The question addressed here was at which strain along [0001] under uniaxial stress the density of MoS2 (P6_3/mmc) would equal 4.89 g/cm³ to within 0.01 g/cm³. It was answered with r2SCAN+D3(BJ) calculations in VASP 6.6.1. The grid of settings comprised 0, +0.75, +1.5 and +2.25 % only.

Starting at 0 %, we obtained 4.96 g/cm³. Because stretching a crystal usually lowers its density, and the result up to that point was too high, +0.75 % was chosen next. It gave 4.93 g/cm³. From the last two points, a linear estimate put the target at roughly +1.75 %. The closest setting, +1.5 %, was used next and gave 4.89 g/cm³. The result met the target of 4.89 g/cm³ within the tolerance, so no further runs were made.